For VMnAsP (P3m1), the lattice parameter a should reach 3.156 Å, give or take 0.003 Å. The setting varied is the pressure, and each run uses PBEsol in GPAW. Runs are available only at the following settings: 0, 1.5, 3, 4.5 and 6 GPa.

The first run, at 1.5 GPa, gives 3.182 Å. At this point the value is too high. We know that pressure usually shortens the lattice parameters. Following that, the next choice is 4.5 GPa, and the result is 3.149 Å. The target sits between what 1.5 GPa and 4.5 GPa give, so the run at 3 GPa comes next and yields 3.165 Å. Here the search runs out of settings. The result for 3 GPa and the result for 4.5 GPa sit on either side of 3.156 Å, but neither is within the tolerance. Of the two, 4.5 GPa comes closest with 3.149 Å. Joining the two results with a straight line reaches 3.156 Å near 3.8 GPa.